Goal: among 10 point defects in crystals that contain magnesium, a crystal with a maximum gap near the Fermi level of 0.42 eV (within 0.09 eV). Each candidate was run singly with PBE in SIESTA. Known from previous calculations, the change in volume per atom of the candidates was as follows.

```
candidate,crystal structure,defect,change in volume (%)
MgZn4Se2S3,R3m,11.1% Cl,2.9
Ba4MgZnAs4,I222,12.5% Cs,1.6
Mg2VBr6,P-31m,16.7% Se,-1.7
MgO,wurtzite,"Ga-doped, cell of 36 atoms",1.4
BaMg2Bi2,P-3m1,8.33% Sn,-0.3
MgZnO2,P3m1,12.5% Ga,1.1
Mg2SiSnN4,I-4,6.25% S,4.5
KMgF3,cubic perovskite,12.5% Bi,9.4
MgCd4Se4S,Imm2,12.5% As,-0.1
Mg4SiGeO8,P3m1,"Sb-doped, cell of 28 atoms",6.7
```

Previous results for point defects in crystals that contain magnesium had shown that the maximum gap near the Fermi level was mostly larger where the change in volume per atom was larger. This was used to pick candidates.

Run 1 was on MgZnO2 with 12.5% Ga. The maximum gap near the Fermi level came to 1.54 eV.

Since the value was too high, the next candidate needed a smaller change in volume per atom. Mg2VBr6 with 16.7% Se, at -1.7 %, was run and gave 0.47 eV.

The value fell within the tolerance, so the search ended with this crystal.